For AlGaAg2O4 (P-6m2), we look for the biaxial strain in the (10-10) plane that brings the volume per atom to 11.69 Å³, allowing a tolerance of 0.03 Å³. Each run is a PBE calculation in VASP. For this question, results are available only for -1.6, -0.8, 0, +0.8 and +1.6 %.

We begin at 0 %, which gives 11.93 Å³. The result is too high. Physics helps with the next choice here: stretching a crystal usually gives it more volume. Following this, we move to -1.6 %, which gives 11.67 Å³. With this, the target of 11.69 Å³ is met within the tolerance, and we stop.